Selection among crystals that contain carbon by density

The aim is to identify, among 11 crystals that contain carbon, a crystal whose density is 7.0 g/cm³ within 0.2 g/cm³. Candidates are calculated sequentially with PBE, using GPAW.

The following table lists the mean atomic mass, already known, for each candidate.

```
candidate,structure,mean atomic mass (u)
Si6GeC5,Cm,25
Zr3Ti3In2C2,P4mm,67
TaVSiC,R3m,68
MoC,NiAs type,54
ScAlCO,P6_3mc,25
Zr3CN2,P-3m1,52
Si11C,Pmm2,27
LaRe2SiC,Cmcm,110
SiGe2C,P-4m2,46
Si7GeC2,Cm,29
Ge5C,I-4m2,63
```

Among crystals that contain carbon, a higher mean atomic mass has in earlier results mostly gone with a higher density, and the choice is made accordingly. ScAlCO is calculated first. Its density is 3.5 g/cm³. With the value too low, the next choice is MoC, whose mean atomic mass of 54 u is higher. The calculation gives 8.6 g/cm³. Joining the two latest results by a straight line gives a mean atomic mass of roughly 45 u for the target. Among those left, SiGe2C, with 46 u, lies nearest. Its result is 4.5 g/cm³. From the last two results, a linear estimate locates the target at a mean atomic mass of about 51 u. Zr3CN2, at 52 u, is the closest candidate left and gives 7.0 g/cm³. With this result the target of 7.0 g/cm³ is met within the tolerance, and the search among the crystals ends here.